Which of the crystals of space group R-3m has the wanted density

Among 11 crystals of space group R-3m, one with a density of 5.542 g/cm³ is sought, within 0.200 g/cm³. The density comes from SevenNet-0 runs in SevenNet 0.13.0, one candidate after the other. Known mean atomic mass of the candidates:

| candidate | mean atomic mass (u) |
|---|---|
| LaAuO2 | 91.97 |
| Mg4AlSb | 40.99 |
| Al4Ni2PtRu | 65.18 |
| Hf4CN3 | 96.00 |
| TiNbC2 | 41.20 |
| Sr3As2O8 | 41.59 |
| SrReF6 | 48.48 |
| CuSbS2 | 62.36 |
| Au2ClO3 | 79.56 |
| Al2Ru5 | 79.90 |
| CuSbF4 | 43.55 |

The choice is guided by earlier results for crystals of space group R-3m: where the mean atomic mass is higher, the density is mostly higher as well.

1. Al4Ni2PtRu comes first. Its density is 8.264 g/cm³.
2. The last result is too high. A lower mean atomic mass points to CuSbF4 (43.55 u), which gives 5.232 g/cm³.
3. A straight line through the last two results puts the target at a mean atomic mass of about 45.76 u. SrReF6 comes nearest among those left, at 48.48 u, and gives 5.683 g/cm³.

A match. Search finished after three runs.